**Locating the biaxial strain in the (0001) plane at which ZrTi2 (P6/mmm) reaches a target volume per atom**

For ZrTi2 (P6/mmm), we vary the biaxial strain in the (0001) plane until the volume per atom matches 19.53 Å³ within 0.02 Å³. All runs use EAM in LAMMPS. The available settings are limited to 0, +0.5, +1 and +1.5 %.

Our starting point is +1.5 %, with a result of 19.97 Å³.

The current value is too high. Since stretching a crystal usually gives it more volume, the next run uses +0.5 % and gives 19.68 Å³.

A straight line through the last two runs reaches the target at about -0.02 %. The nearest available setting is 0 %, which gives 19.54 Å³.

The search therefore ends after three runs, since the result falls within the tolerance.

The table that follows gives each run described above, in chronological order.

| strain (%) | volume per atom (Å³) |
|---|---|
| 1.5 | 19.97 |
| 0.5 | 19.68 |
| 0 | 19.54 |